Finding a set elastic constant C44 among crystals that contain germanium

Among 11 crystals that contain germanium, which one has an elastic constant C44 of 24.75 GPa, within 4.00 GPa? PBEsol calculations in CP2K 2026.2 are run for one candidate at a time.

Volume per atom for each candidate, from earlier calculations:

```
candidate         structure  volume per atom (Å³)
RuGe              CsCl type                  13.8
CaGeO3     cubic perovskite                  10.8
TiNiGe         half-Heusler                  14.8
GeSnS2               P4/mmm                  22.1
SiGe               P6_3/mmc                  21.9
LiPd2Ge             Heusler                  13.7
Sc2GeTe4              I-4m2                  28.5
GeC             zinc blende                  12.3
GeSe                    R3m                  22.6
SiGe                   P3m1                  21.8
Si3Ge                 P-4m2                  21.0
```

For crystals that contain germanium, earlier results indicate that the elastic constant C44 is mostly lower where the volume per atom is larger. The search uses this to decide which candidate to try. First candidate: CaGeO3, with 130.71 GPa. Above the target. A larger volume per atom is needed, so GeSe comes next, with 22.6 Å³. Its result is 37.59 GPa. That is too high. So the next candidate has a larger volume per atom: Sc2GeTe4, with 28.5 Å³. It gives 23.54 GPa. This is the one that was looked for, with the target of 24.75 GPa met.